Task for BN (single layer): tune the share of B replaced by Al until the lattice parameter a hits 2.715 Å, within 0.030 Å. All runs use LDA in CP2K. We can run the calculations only at 0, 25, 50 and 75 %.

The run at 50 % gives 2.778 Å.

That is too high, and one run does not show which way to go. A second run at 25 % gives 2.648 Å.

Neither 25 % nor 50 % gives a result within the tolerance of the target value, although 2.715 Å lies between them and the two settings are neighbours. 50 % is closer, at 2.778 Å. Drawing a straight line between the two results, the target falls at about 38 %.